Matching a target minimum optical phonon frequency among crystals of four elements

Calculations with PET-MAD-S 1.6 in UPET 0.3.1 were made for one candidate after another, to find among 11 crystals of four elements one with a minimum optical phonon frequency of 102.1 cm⁻¹ within 3.0 cm⁻¹.

The following table gives the bulk modulus of the candidates, as found in earlier calculations.

| candidate | structure | bulk modulus (GPa) |
|---|---|---|
| Ga2InAsP2 | I-4m2 | 67.3 |
| Al3Ga4InSb8 | R3m | 48.1 |
| CaZnCdSb2 | P3m1 | 44.4 |
| HfNb3Si2Ge2 | Pm | 160.0 |
| AlB3Sb2P2 | Amm2 | 104.6 |
| AlIn3Sb3As | R3m | 47.9 |
| B4Sb2AsP | P3m1 | 127.6 |
| GeSn2Te2Se | P3m1 | 27.6 |
| CsLiTeO4 | I-4 | 27.9 |
| Hg6TeSe3S2 | Pm | 46.9 |
| Ge2Sn2Te3Se | Cm | 26.1 |

For crystals of four elements, earlier results showed that the minimum optical phonon frequency was mostly higher where the bulk modulus was higher. The search made use of this.

The first candidate was AlB3Sb2P2, with a minimum optical phonon frequency of 73.8 cm⁻¹.

Since the value was below the target, the search moved to a higher bulk modulus with HfNb3Si2Ge2, at 160.0 GPa, which gave 109.9 cm⁻¹.

A result that high called for a lower bulk modulus. The next candidate, B4Sb2AsP, with a bulk modulus of 127.6 GPa, gave 84.8 cm⁻¹.

The search ended without a match. From the results so far and the rule that guided the search, the wanted crystal was expected to have a bulk modulus between 127.6 GPa and 160.0 GPa, but none of the untried candidates fell in that range. The closest result was that of HfNb3Si2Ge2, at 109.9 cm⁻¹.